### Finding the pressure that gives Al2GaInSbAs3 (P2_1) a chosen change in volume per atom

At which pressure does the change in volume per atom of Al2GaInSbAs3 (P2_1) reach -6.3 %, within 0.3 %? This section answers the question with PET-MAD-S 1.6 calculations in UPET 0.3.1. Keep in mind that the settings are fixed in advance. Only 1.5, 3, 4.5 and 6 GPa can be used.

A first calculation at 6 GPa yields -8.1 %. The first run was made at an extreme setting, and the result was below the target. This leaves settings on one side only. We therefore try 4.5 GPa next and obtain -6.4 %. Since this is close enough to -6.3 %, the search is complete.